Can one of 15 crystals of space group R-3m reach a density of 5.1 g/cm³? A match within 0.3 g/cm³ counts. We test candidates one after another with PET-MAD-S 1.6, run in UPET 0.3.1. The mean atomic mass of every candidate is already known. The table lists it.

```
candidate   mean atomic mass (u)
BaSr4Al9                    52.2
Sc2GeS                      48.7
CuPtO2                      72.7
ScHfN2                      62.9
YAlGa2N4                    38.9
TaNbCN                      75.0
ZnCu                        64.5
LiAlO2                      16.5
Ta4V3C7                     68.6
AgAuCl2                     93.9
Mg3ZnSe4                    56.8
CuAu4                      170.3
Li4InAuSn2                  72.1
Tl2BrCl                    131.0
Ti5C2N3                     30.5
```

For crystals of space group R-3m, earlier results point one way. When the mean atomic mass is higher, the density is mostly higher too. That helps decide which candidate to try.

We start with CuPtO2. The result is 11.0 g/cm³.

The result is above the target. We turn to a crystal with a lower mean atomic mass: LiAlO2, at 16.5 u. Its result is 3.4 g/cm³.

A linear estimate puts the ideal mean atomic mass at about 29.1 u. Among those left, Ti5C2N3 is nearest with 30.5 u. It gives 5.2 g/cm³.

So the search has found its crystal. It took three runs.